Setting the uniaxial stress of LuGa5Co (P4/mmm) by adjusting the strain along [110] under uniaxial stress

This page records a search for the strain along [110] under uniaxial stress at which the uniaxial stress of LuGa5Co (P4/mmm) comes to −1.1 GPa, with a tolerance of 0.2 GPa. All runs use r2SCAN in VASP. Any answer must be taken from the settings that can actually be run, which are -1.6, -0.8, +0.8 and +1.6 %.

At +0.8 %, the first value obtained is 1.1 GPa.
The value so far is too high. Since more stretching needs more tensile stress, the next run moves to −1.6 %, which gives −2.3 GPa.
Drawing a straight line through the last two results puts the target at roughly −0.75 %. We therefore run at −0.8 %, the closest setting available, and get −1.1 GPa.
The result lies within the tolerance, which ends the search after three runs.

All of the runs above are collected in the following table, in the order in which they were made.

```
strain (%)  uniaxial stress (GPa)
0.8                           1.1
−1.6                         −2.3
−0.8                         −1.1
```